Which of 11 crystals of space group P-4m2 that contain nitrogen has a band gap of 2.151 eV, within 0.100 eV? We calculate the band gap for one candidate at a time, with TPSS in VASP. PBEsol provides the relaxed structures. The calculations here start from them. The table gives the known mean atomic mass of each candidate.

```
candidate  mean atomic mass (u)
GaAlN2                    31.18
Mn3NiN                    47.50
In2AsN                    79.64
AlGa7N8                   39.19
ScAlN2                    24.99
KYCdN2                    53.69
CsYCdN2                   72.45
RbYCdN2                   62.96
AlPN2                     21.49
AlBN2                     16.45
ScInN2                    46.95
```

Earlier data on crystals of space group P-4m2 that contain nitrogen show a trend. Those with a higher mean atomic mass mostly have a smaller band gap. We let this trend guide the search.

We start with Mn3NiN. The result is 0.000 eV. The result lies below the target. The next candidate needs a lower mean atomic mass. We take AlBN2 (16.45 u) and get 3.075 eV. A straight line through the last two results puts the target at a mean atomic mass of about 25.78 u. ScAlN2 comes nearest among those left, with 24.99 u. It gives 2.138 eV. This is the crystal we are looking for, so the search ends.